### Choosing among crystals that contain niobium by their formation energies

Which of 10 crystals that contain niobium has a formation energy of -0.7748 eV/atom, within 0.1000 eV/atom? The formation energy is calculated with PBE in VASP, one candidate at a time. Below, each candidate is listed with its mean atomic mass, which is known beforehand.

```
candidate	structure	mean atomic mass (u)
Ba3MgNb2O9	P-3m1	51.07
NbMo2	Fmmm	94.94
Na2NbSbO6	P4/mmm	35.66
ZrTi2NbO8	P-1	33.99
Nb4CN3	Pmm2	53.21
NbCr2Ru3B3	Pmma	59.17
Na2NbZnO4	P-6m2	33.53
NbCu3Te2S2	Cmm2	75.36
NbAl10W	P312	45.55
TiNbPb2O6	Pmm2	65.12
```

In crystals that contain niobium, as earlier results show, the formation energy is mostly higher where the mean atomic mass is higher. This points to which candidate to take.

For the first candidate, NbMo2, the calculation gives -0.0741 eV/atom. Since the value is too high, we choose NbCu3Te2S2, whose mean atomic mass is lower, at 75.36 u. Its result is -0.2749 eV/atom. The result is above the target. We therefore turn to a crystal with a lower mean atomic mass, namely TiNbPb2O6 (65.12 u), and obtain -2.1812 eV/atom. We can now state the result of the search. Based on what has been computed and on the rule that directed the choices, the mean atomic mass we are looking for lies between 65.12 u and 75.36 u. No untried candidate falls within these limits. The closest result remains that of NbCu3Te2S2, at -0.2749 eV/atom.